Among 8 crystals that contain scandium, we looked for a mean nearest-neighbour distance of 2.150 Å to within 0.040 Å, calculating one candidate at a time with PBEsol in VASP 6.6.1. The mean atomic mass was already known for every candidate and is listed below.

| candidate | mean atomic mass (u) |
|---|---|
| ScAl3Ir4 (Im-3m) | 111.85 |
| Sc5GaN6 (Amm2) | 31.55 |
| Sc6AlInN8 (Cm) | 32.72 |
| ScSe (NiAs type) | 61.96 |
| Sc2Ga3InN6 (R3) | 41.50 |
| ScInSi2O7 (C2/c) | 29.81 |
| ScIn2SbTe3Se3 (Imm2) | 101.61 |
| ScGa2BN4 (Pm) | 31.41 |

The choice followed earlier results for crystals that contain scandium, in which a higher mean atomic mass was mostly accompanied by a larger mean nearest-neighbour distance.

A first calculation for ScSe gave 2.716 Å. The value was above the target. We moved to a lower mean atomic mass and took ScInSi2O7 (29.81 u), which gave 1.720 Å. Joining the last two results by a straight line gave a mean atomic mass of about 43.69 u. We took Sc2Ga3InN6, the nearest remaining candidate at 41.50 u, and got 1.986 Å. The search ended without a match. Based on the results so far and the rule that guided the search, the wanted crystal should have had a mean atomic mass between 41.50 u and 61.96 u, but none of the untried candidates fell in that range. The closest result was that of Sc2Ga3InN6, at 1.986 Å.